### Crystals that contain bromine: search by band gap

Target: a band gap of 4.82 eV ± 0.10 eV, among 12 crystals that contain bromine. Each band gap is calculated individually with rSCAN in Quantum ESPRESSO 7.5. All calculations start from structures relaxed with r2SCAN.

The table below lists the known mean atomic mass for every candidate.

```
candidate,structure,mean atomic mass (u)
CsRbCd2Br6,Fm-3m,92.26
Rb6Br5Cl,C2/m,78.98
Cs3P2BrCl8,C2/m,58.87
NaBr,rock salt,51.45
Cs3P2Br7Cl2,Cm,77.92
Cs3YBr6,Fm-3m,96.71
RbVBr3,P6_3/mmc,75.22
RbCdBr3,P6_3mc,87.52
AgBr,rock salt,93.89
KBr,rock salt,59.50
Y2Br3N,Ibam,71.92
Cs2AgAuBr6,I4/mmm,105.01
```

In earlier results for crystals that contain bromine, the band gap is mostly smaller where the mean atomic mass is higher. The search relies on this within these crystals. The search begins with CsRbCd2Br6, whose band gap is 1.16 eV. The value falls short. NaBr, with a lower mean atomic mass of 51.45 u, is tried next and gives 4.84 eV. It is the crystal that was looked for, found after two runs.